Using MEAM in LAMMPS, we vary the biaxial strain in the (111) plane for Ni (fcc) until its volume per atom comes to 10.92 Å³, within 0.01 Å³. The set of possible settings is limited to -1.5, -1, -0.5 and 0 %.

Our first run is at -1 %. It yields 10.76 Å³. So far the result is too low, and stretching a crystal usually gives it more volume. That points to 0 % as the next setting. It gives 10.92 Å³. That is within the tolerance, which ends the search after two runs.